This entry records a search among 10 crystals of space group P6_3mc for one with a density of 9.60 g/cm³, to within 0.20 g/cm³. Candidates are calculated one after another using HSE06 in the unnamed code.

The mean atomic mass is already known for every candidate and is listed below.

```
candidate  mean atomic mass (u)
Zn4S3O                       47
YGaCO                        47
YAlCO                        36
TaNiGe                      104
NbNiGe                       75
YInCO                        58
TaAlMoC                      79
ZnS                          49
SrNiO3                       39
ZrTaAlC                      78
```

The choice is guided by a trend seen in earlier results for crystals of space group P6_3mc: where the mean atomic mass is higher, the density is mostly higher as well. First, YInCO was calculated, giving 6.19 g/cm³. Too low. Following the rule of thumb, TaAlMoC was chosen next for its higher mean atomic mass of 79 u, and it gave 9.63 g/cm³. The result matches the target of 9.60 g/cm³, so this is the crystal that was looked for. The search took two runs.